We determine the pressure at which the shortest interatomic distance of W (bcc) reaches 2.720 Å to within 0.008 Å, using PBE calculations performed with the unnamed plane-wave code. The set of settings at which runs were possible comprises -2, -1, 0, 3, 7, 15, 30, 50 and 100 GPa and no others.

The search starts at 0 GPa and returns 2.757 Å. The current value is too high. As pressure usually brings the atoms closer together, the appropriate next setting is 30 GPa, for which the calculation returned 2.682 Å. The straight line through the preceding two runs meets the target at roughly 14.8 GPa. At the nearest available setting, 15 GPa, the result is 2.716 Å. With this result inside the tolerance, the search is complete after three runs in total.

A summary of all runs, arranged in the order in which they were made, is provided below.

```
pressure (GPa)  shortest distance (Å)
0                               2.757
30                              2.682
15                              2.716
```